This search looks for the strain along [1-100] under uniaxial stress at which the mean nearest-neighbour distance of MnCoP (P-62m) hits 2.2495 Å to within 0.0010 Å, using MACE-MPA-0 as implemented in MACE 0.3.16. Calculations can be done at -0.75, 0, +0.75 and +1.5 %, and at no other setting.

Starting point: 0 %, which gives 2.2530 Å. The current result is too high. It helps to recall that stretching a crystal usually moves its atoms apart. Following that, we moved to -0.75 %, with a result of 2.2456 Å. We stop here with no setting that works. The results for -0.75 % and 0 % lie on either side of 2.2495 Å, and these two settings are next to each other, so there is nothing in between to try. Neither is within the tolerance. The closest is 0 %, giving 2.2530 Å, and a straight line between the two results crosses the target at about -0.35 %.